This part of the data set asks at which share of Co replaced by Zn the lattice parameter a of CoCuSn2 (P-3m1) reaches 4.0053 Å, within 0.0030 Å. The answer comes from calculations with PBEsol in VASP. The data set contains runs for 0, 11.11, 16.67 and 25 %, and for no other settings.

At 25 %, the first calculation gives 4.0341 Å. The search started at one end of the available settings. That first value is too high, so the remaining candidates all lie on one side, and 11.11 % comes next. Its result is 4.0073 Å. Since this falls within the tolerance, the search is complete.